Exercise: which of 8 crystals that contain ruthenium has a Fermi velocity of 4.94 ×10⁵ m/s, within 0.06 ×10⁵ m/s? The Fermi velocity is calculated with r2SCAN+SOC in the unnamed code, one candidate at a time. Structures: relaxed with PBEsol before the calculations reported here. The mean atomic mass of each candidate is already known:

| candidate | structure | mean atomic mass (u) |
|---|---|---|
| TiRu2W | P4/mmm | 108.5 |
| TiNbRu2 | P4/mmm | 85.7 |
| TiTaRu2 | P4/mmm | 107.7 |
| TiAlRu2 | Heusler | 69.2 |
| Ta2RuW | P4/mmm | 161.7 |
| TiRu2Mo | P4/mmm | 86.5 |
| RuW | R-3m | 142.5 |
| ZnPdRuPb | P4mm | 120.0 |

Guide: in earlier results for crystals that contain ruthenium, the Fermi velocity is mostly higher where the mean atomic mass is higher. The search begins with TiNbRu2, giving 3.79 ×10⁵ m/s. Too low, so the next pick has a higher mean atomic mass: ZnPdRuPb, 120.0 u, giving 4.95 ×10⁵ m/s. Its value matches 4.94 ×10⁵ m/s within the tolerance, so this is the crystal looked for.